**Search for a given transverse speed of sound among crystals of space group I-4m2**

Which of 13 crystals of space group I-4m2 has a transverse speed of sound of 3.00 km/s, within a tolerance of 0.10 km/s? To answer this, the transverse speed of sound is computed for each candidate in turn with GFN1-xTB in tblite.

The candidates and their known values of the mean atomic mass are presented in the following table.

```
candidate,mean atomic mass (u)
Ga3As2P,65.0
In5As2P3,81.7
Ga5As4P,67.9
Si4GeC5,24.5
Al2In3P5,55.3
TiSi4C5,22.0
Al5AsP4,33.4
AlGa4SbAs4,72.7
Be4CdTe5,78.6
Si4GeSn,50.6
GaIn2AsP2,72.7
Si4SnC5,29.1
Al3As2P,43.6
```

In crystals of space group I-4m2, a higher mean atomic mass has usually been associated with a lower transverse speed of sound. This observation, limited to crystals of space group I-4m2, guides the order in which candidates are examined.

The first calculation concerns Si4GeC5 and yields a transverse speed of sound of 6.09 km/s. The value lies above the target. The next candidate is therefore AlGa4SbAs4, with a higher mean atomic mass of 72.7 u, and its calculation yields 2.31 km/s. A straight line through the last two results places the target at a mean atomic mass of about 63.9 u. Among the remaining candidates, Ga3As2P comes nearest, with 65.0 u, and gives 2.63 km/s. Joining the last two results by a straight line indicates a mean atomic mass of roughly 56.1 u for the target. The nearest remaining candidate is Al2In3P5 (55.3 u), which gives 2.73 km/s. A linear estimate based on the last two calculations gives a mean atomic mass of approximately 29.1 u. The search continues with Si4SnC5, whose mean atomic mass of 29.1 u is the nearest available, and obtains 5.37 km/s. According to a straight line through the two most recent results, the target corresponds to a mean atomic mass of about 52.6 u. The candidate closest to this value is Si4GeSn, with 50.6 u, and it produces 3.02 km/s. The result matches the target of 3.00 km/s, so this crystal is the one sought, found after six runs.